For Ga2InAsP2 (Imm2), we search for the strain along [100] under uniaxial stress that brings the minimum direct gap to 0.295 eV, within 0.005 eV. Each run uses PBE in CP2K. Only the settings -2.4, -1.2, 0, +1.2 and +2.4 % are available for a run, and the search stays within them.

A first run at 0 % returns 0.372 eV. Too high, and with only one run we cannot yet choose a direction. At −2.4 %, the second run yields 0.292 eV.

This lies within the tolerance, so the search stops after two runs. Exactly 0.295 eV would correspond to about −2.31 %, interpolating between the runs.